# Screening of films with (100) faces by ionisation energy

Among 13 films with (100) faces, one with an ionisation energy of 5.78 eV, within 0.10 eV, was sought. Each candidate was calculated in turn with PBE in VASP 6.6.1. The table below lists the mean nearest-neighbour distance of each candidate, taken from earlier calculations.

\begin{tabular}{lrrr}
\hline
candidate & crystal structure & film & mean nearest-neighbour distance (Å) \\
\hline
ZnAg2SiSe4(100) & I-4 & 15.0 Å & 2.392 \\
RbCuTe(100) & P4/nmm & 9.4 Å & 2.853 \\
KLi2PS4(100) & I-42m & 6.5 Å & 2.278 \\
TiO2(100) & rutile & 13.9 Å & 1.876 \\
Al2Ga3Sb5(100) & I-4m2 & 8.8 Å & 2.682 \\
HfTiO4(100) & P2\_1 & 9.9 Å & 1.949 \\
Al4InSb5(100) & Imm2 & 6.7 Å & 2.708 \\
In3Sb2As(100) & I-4m2 & 6.9 Å & 2.779 \\
GaAlN2(100) & Pmn2\_1 & 7.9 Å & 1.868 \\
SnCO4(100) & I-4 & 7.3 Å & 1.502 \\
LaLuO3(100) & P2\_1/m & 11.9 Å & 2.241 \\
Mg3Zn2O5(100) & C2/m & 17.5 Å & 2.058 \\
Al4GaP5(100) & I-4 & 8.7 Å & 2.328 \\
\hline
\end{tabular}

For films with (100) faces, a larger mean nearest-neighbour distance had mostly gone with a lower ionisation energy in earlier results, and this was used to decide which candidate to try.

The calculation for SnCO4(100), taken first, gave 7.97 eV. The result was too high. Next came Mg3Zn2O5(100), with a larger mean nearest-neighbour distance of 2.058 Å, which gave 4.24 eV. By a straight line through the last two points, the target lay at a mean nearest-neighbour distance of about 1.828 Å. Among the remaining candidates GaAlN2(100) was nearest (1.868 Å) and gave 5.71 eV. That result was within the tolerance, and the search among the crystals ended with this one.